Using LDA in GPAW, we calculate the band gap of 16 crystals that contain aluminium one by one until we find a value within 0.20 eV of 6.19 eV. Keep in mind that the geometries come from an earlier relaxation with HSE06. The candidates and their known mean atomic mass are listed below.

<table>
<tr><th>candidate</th><th>structure</th><th>mean atomic mass (u)</th></tr>
<tr><td>AlBiO3</td><td>Cm</td><td>56.79</td></tr>
<tr><td>AlN</td><td>wurtzite</td><td>20.49</td></tr>
<tr><td>AlCuS2</td><td>R-3m</td><td>38.66</td></tr>
<tr><td>Al5Ga3As4P4</td><td>Cm</td><td>47.98</td></tr>
<tr><td>Al2CuAuSe4</td><td>I-4</td><td>78.80</td></tr>
<tr><td>SrAlGaSe4</td><td>P4/nbm</td><td>71.46</td></tr>
<tr><td>AlCuO2</td><td>R-3m</td><td>30.63</td></tr>
<tr><td>Al2B4Sb2As3P</td><td>Cm</td><td>49.71</td></tr>
<tr><td>Al2O3</td><td>R-3c</td><td>20.39</td></tr>
<tr><td>Sc3AlGa4As8</td><td>Pm</td><td>65.01</td></tr>
<tr><td>AlGaTeS2</td><td>P4_3</td><td>57.69</td></tr>
<tr><td>Al2AsP</td><td>P2_1/m</td><td>39.96</td></tr>
<tr><td>AlBPN</td><td>P3m1</td><td>20.69</td></tr>
<tr><td>AlN</td><td>rock salt</td><td>20.49</td></tr>
<tr><td>GaAlSb2</td><td>P3m1</td><td>85.06</td></tr>
<tr><td>AlGaTeS2</td><td>Pmm2</td><td>57.69</td></tr>
</table>

We rely on a trend seen earlier for crystals that contain aluminium: where the mean atomic mass is higher, the band gap is mostly smaller. This helps decide which candidate comes next. The first candidate is AlBPN, and its band gap comes out at 1.32 eV. Since the value is too low, the next choice is Al2O3, whose mean atomic mass of 20.39 u is lower. It yields 6.23 eV. That result is within the tolerance, so this crystal is the one sought.